The pressure at which LiGeBO4 (I-4) has the wanted isotopically pure lattice thermal conductivity at 300 K

I looked for the pressure at which the isotopically pure lattice thermal conductivity at 300 K of LiGeBO4 (I-4) hits 20.3 W/(m K) (tolerance 0.2 W/(m K)), using PBEsol in VASP 6.6.1. Runs are only available at 0, 1.5, 3 and 6 GPa.

A first run at 1.5 GPa gives 22.0 W/(m K). That is too high, and one run doesn't tell which way to go, so I tried 0 GPa: 20.2 W/(m K). That meets the target of 20.3 W/(m K) within the tolerance, so no further runs are needed.